**Setting the volume per atom of Si3Ge2PbC2 (Cmm2) by variation of strain along [001] under uniaxial stress**

Calculations with r2SCAN, performed in VASP, were used to establish at which strain along [001] under uniaxial stress the volume per atom of Si3Ge2PbC2 (Cmm2) came to 16.700 Å³ within a tolerance of 0.010 Å³. Runs were possible only at the following settings: -3, -2, -1 and 0 %.

At 0 %, the initial calculation yielded 16.849 Å³. The current value was too high, and because stretching a crystal usually gives it more volume, the search turned to the side this implied. At -2 % the result was 16.697 Å³. This value satisfied the tolerance set for the target, and the search finished after two runs in total. Exactly 16.700 Å³ would be reached, by interpolation between the runs, at about -1.96 %.